Finding a chosen formation energy in one of the crystals that contain magnesium

The task is to find a crystal with a formation energy of −1.975 eV/atom, within 0.060 eV/atom, among 11 crystals that contain magnesium. Calculations run one by one with r2SCAN in VASP. For each candidate, the mean nearest-neighbour distance is already known from earlier calculations. The values are:

```json
[
  {"candidate": "MgIn2GeO6", "structure": "P-6m2", "mean nearest-neighbour distance (Å)": 1.9546},
  {"candidate": "MgHgSe2", "structure": "R3m", "mean nearest-neighbour distance (Å)": 2.6030},
  {"candidate": "SrMg2", "structure": "P6_3/mmc", "mean nearest-neighbour distance (Å)": 3.3459},
  {"candidate": "LaMgNO", "structure": "P4/mmm", "mean nearest-neighbour distance (Å)": 2.3361},
  {"candidate": "Mg2SeS", "structure": "C2/c", "mean nearest-neighbour distance (Å)": 2.6199},
  {"candidate": "MgSn2O3", "structure": "Cmm2", "mean nearest-neighbour distance (Å)": 2.0606},
  {"candidate": "Mg2SiPbP4", "structure": "I-4", "mean nearest-neighbour distance (Å)": 2.3699},
  {"candidate": "MgZnCdSe3", "structure": "P3m1", "mean nearest-neighbour distance (Å)": 2.5298},
  {"candidate": "MgZnCd2O4", "structure": "P1", "mean nearest-neighbour distance (Å)": 2.0246},
  {"candidate": "Mg2PbSe3", "structure": "P-3m1", "mean nearest-neighbour distance (Å)": 2.8078},
  {"candidate": "Mg2As2O7", "structure": "C2/m", "mean nearest-neighbour distance (Å)": 1.7521}
]
```

Guide for this search: among crystals that contain magnesium, those with a larger mean nearest-neighbour distance mostly have a higher formation energy. This comes from earlier results.

Candidate 1 is MgHgSe2. The calculated formation energy is −0.843 eV/atom. That is too high. Next comes a crystal with a smaller mean nearest-neighbour distance: MgIn2GeO6, at 1.9546 Å. It gives −1.939 eV/atom. This crystal fits. The search is complete after two runs.